The question is which biaxial strain in the (0001) plane gives AlGa4As3P2 (R3m) a mean nearest-neighbour distance of 2.4045 Å, within 0.0010 Å. It is answered by calculations with PET-OMAD-S, carried out in UPET. Calculations are available only at the following settings: -1, -0.5, 0, +0.5 and +1 %.

At -1 %, the first run yields 2.3902 Å. Because stretching a crystal usually moves its atoms apart, a value that is too low points the search towards 0 %, where the result is 2.3996 Å.

Drawing a straight line through the last two results gives about +0.52 % for the target. The run is made at +0.5 %, the nearest available setting, and yields 2.4044 Å. The result agrees with the target of 2.4045 Å within the tolerance, so the search stops here.

For reference, the runs described above are tabulated here in the order in which they were performed.

| strain (%) | mean nearest-neighbour distance (Å) |
|---|---|
| -1 | 2.3902 |
| 0 | 2.3996 |
| 0.5 | 2.4044 |